Searching crystals of three elements for a chosen band gap

Among 11 crystals of three elements, which one has a band gap of 5.179 eV (within 0.200 eV)? We compute candidates singly with HSE06 in VASP. Before these calculations, PBEsol relaxes the crystal structures. The mean atomic mass is known beforehand for every candidate, as the table shows.

```
candidate,structure,mean atomic mass (u)
Tl4Au6S5,P31m,144.0
Ta4NbP5,P-6m2,97.2
RbTaO3,C2/m,62.9
BaMg2O3,Immm,39.0
SrCaF4,R-3m,33.9
MgTiO3,cubic perovskite,24.0
ZrPtSn,half-Heusler,135.0
HfTeF2,P4/mmm,86.0
CsPbBr3,cubic perovskite,116.0
Ga8AsN7,P3m1,45.7
ZrCoBi,half-Heusler,119.7
```

For crystals of three elements, earlier results link a higher mean atomic mass mostly to a smaller band gap. We pick candidates with this in mind.

A first calculation for ZrPtSn yields 1.349 eV.

Too low, so we turn to a lower mean atomic mass and pick RbTaO3 (62.9 u). The result is 5.066 eV.

With this the target 5.179 eV is reached, and this crystal is our answer. The search uses two runs.